At which biaxial strain in the (001) plane does the band gap of HfSi2GeO8 (Imm2) reach 2.578 eV, within 0.009 eV? This is answered with PBEsol calculations in GPAW. Runs are available only at -2, -1, 0, +1 and +2 %.

Starting at 0 %, the calculation gives 2.662 eV. The result exceeds the target, but one point does not fix the direction. Second run at -1 %: 2.708 eV. From a straight line through the two latest results, the target is expected near +1.8 %. At +2 %, the nearest setting available, the result is 2.575 eV. The target is 2.578 eV, and this result is within tolerance. The search ends after three runs.